## Dependence of the film height of GaTe (single layer) on biaxial strain in its plane

The target is a film height of 4.846 Å for GaTe (single layer), within 0.010 Å. The corresponding biaxial strain in its plane is located by a sequence of r2SCAN calculations in GPAW. Only the settings 0, +1.5, +3 and +6 % are accessible to the calculations.

At 0 %, the first calculation yields 4.948 Å. The search began at an extreme of the available settings. The value obtained there was too high, which leaves only settings on one side. Of these, +3 % is taken next and gives 4.843 Å. This value meets the target of 4.846 Å within the tolerance, and no further run is needed. The setting at which the value would be exactly 4.846 Å is estimated by interpolation as about +2.91 %.